The aim was to find the pressure at which BaHfAl2O6 (P4/mmm) has a lattice parameter c of 7.2449 Å, to within 0.0100 Å, using revTPSS calculations in VASP. The available runs are restricted to 0, 5, 10 and 20 GPa, and intermediate settings were not computed.

The first run, at 0 GPa, gives 7.4510 Å. So far the result is too high. Because pressure usually shortens the lattice parameters, the search continued with 5 GPa and obtained 7.3880 Å.

A linear estimate from the last two runs points to about 16.4 GPa. We used 20 GPa, as near to this as possible, and found 7.2380 Å. This lies within the tolerance around the target of 7.2449 Å, so the search ends after three runs.